At which thickness of a film with (001) faces does the electron affinity of SiO2 (P4_12_12) reach 4.42 eV, within 0.01 eV? Calculations with PBE in VASP answer this. The available runs use 7.1, 8.9, 10.7 and 12.4 Å, and nothing lies in between.

Starting at 7.1 Å, we find 4.55 eV. The search starts at the end of the available range, but the value there is too high. As a result, every remaining candidate lies on one side, and 10.7 Å comes next. It yields 4.44 eV. The direction is right, the step too small. At 12.4 Å, further along, we obtain 4.42 eV. With 4.42 eV at 12.4 Å, the result lies close enough to 4.42 eV, and the search ends after three runs.